The minimum direct gap of crystals that contain beryllium and the selection of a candidate

In this section, 15 crystals that contain beryllium were searched for one with a minimum direct gap of 7.24 eV to within 0.20 eV. The runs were made one after another with r2SCAN in VASP. Values of the formation energy, known for each candidate from earlier work, are given in the table below.

```
candidate,structure,formation energy (eV/atom)
CaBe2P2,P-3m1,-0.854
Be2SeS,I-42d,-1.074
BeGeAs2,I-42d,-0.250
CsNaBeF4,P6_3,-3.271
Be4TeO7,F-43m,-2.413
BeCd3SeS3,R3m,-0.826
ZnBeS2,I-42d,-1.094
CsBe2BO3F2,R32,-3.069
NaBeAgF4,P6_3,-2.653
Y2BeP2S,P-6m2,-1.263
BePb2SeS2,P3m1,-0.560
Zn2BeCdTe2Se2,Cmm2,-0.634
MgBeSe2,P3m1,-1.101
ZnBeSn2As4,I-42m,-0.258
ZnBe2Cd2Te5,R3m,-0.450
```

In choosing among the candidates, use was made of earlier results for crystals that contain beryllium: those with a higher formation energy had mostly shown a smaller minimum direct gap.

1. The first crystal calculated was Y2BeP2S. Its minimum direct gap came out at 1.74 eV.
2. Too low a value led to CsNaBeF4, whose formation energy of -3.271 eV/atom was lower. The calculation gave 7.21 eV.

This crystal was therefore the one sought, and the search ended after two runs.